Identifying a crystal with a specified surface energy among films that contain rhenium

Calculations with PBEsol in VASP were used to find which of 16 films that contain rhenium has a surface energy of 2.9 J/m², within 0.1 J/m². We calculated one candidate at a time.

Previous calculations give the mean nearest-neighbour distance of all candidates. They are summarised in the table that follows.

\begin{tabular}{lrrr}
\hline
candidate & crystal structure & film & mean nearest-neighbour distance (Å) \\
\hline
Ru3Re(0001) & P6\_3/mmc & 6.4 Å & 2.57 \\
PtReTe2S2(110) & Imm2 & 5.1 Å & 2.40 \\
AgReO4(001) & I4\_1/a & 11.3 Å & 1.87 \\
HfRe2(10-10) & P6\_3/mmc & 13.6 Å & 2.68 \\
TaRe2(110) & I4/mmm & 4.5 Å & 2.53 \\
ReSi(001) & P2\_13 & 9.5 Å & 2.44 \\
RuRe(11-20) & R-3m & 6.8 Å & 2.56 \\
TaReTe2S2(110) & Imm2 & 5.1 Å & 2.46 \\
ReTeS(001) & F-43m & 5.0 Å & 2.44 \\
Sr2LiReO6(100) & I4/m & 11.0 Å & 1.96 \\
ReW3(0001) & R-3m & 3.6 Å & 2.45 \\
Re2Si(101) & I4/mmm & 11.1 Å & 2.51 \\
CoReP(010) & Pnma & 3.8 Å & 2.21 \\
CsReO4(001) & I4\_1/amd & 14.7 Å & 1.96 \\
Re2N(10-10) & P6\_3/mmc & 4.9 Å & 2.08 \\
CoReSi2(001) & P2\_1 & 9.3 Å & 2.34 \\
\hline
\end{tabular}

Earlier results for films that contain rhenium show that those with a larger mean nearest-neighbour distance mostly have a higher surface energy. This trend guides the choice of candidates. For the first candidate, ReSi(001), the surface energy came out as 2.7 J/m². The value was too low. The next candidate, TaReTe2S2(110), has a larger mean nearest-neighbour distance of 2.46 Å, and it gave 0.6 J/m². Contrary to the rule of thumb, TaReTe2S2(110) moved the result away from the target. Factors other than the mean nearest-neighbour distance must also play a part. To raise the result, the next candidate needed a larger mean nearest-neighbour distance. HfRe2(10-10), with 2.68 Å, gave 3.1 J/m². A straight line through the last two results puts the target at a mean nearest-neighbour distance of about 2.66 Å. Of the remaining candidates, Ru3Re(0001) comes nearest, at 2.57 Å, and it gave 3.1 J/m². To lower the result, the next candidate needed a smaller mean nearest-neighbour distance. TaRe2(110), with 2.53 Å, gave 2.9 J/m². It is therefore the crystal that was looked for. The search required five runs.